### Finding the biaxial strain in the (001) plane at which MoTeSe (P2_1/m) reaches a target mean nearest-neighbour distance

To answer at which biaxial strain in the (001) plane the mean nearest-neighbour distance of MoTeSe (P2_1/m) reaches 2.6049 Å within 0.0006 Å, runs with PBE+D3(BJ) in VASP are carried out. Within this work, runs are possible at -1.6, -0.8, 0, +0.8 and +1.6 % and at no other settings.

The first run, at -1.6 %, gives 2.5988 Å. It is known that stretching a crystal usually moves its atoms apart. With the present value too low, the next run therefore uses 0 %, which yields 2.6032 Å. From a straight line through the last two points, about +0.62 % should reach the target. Running at the nearest setting, +0.8 %, gives 2.6061 Å. No setting reaches the target. The neighbouring settings 0 % and +0.8 % give results on either side of 2.6049 Å, but neither lies within the tolerance. The closer of the two is +0.8 %, with 2.6061 Å. A straight line between the two results reaches the target at about +0.47 %.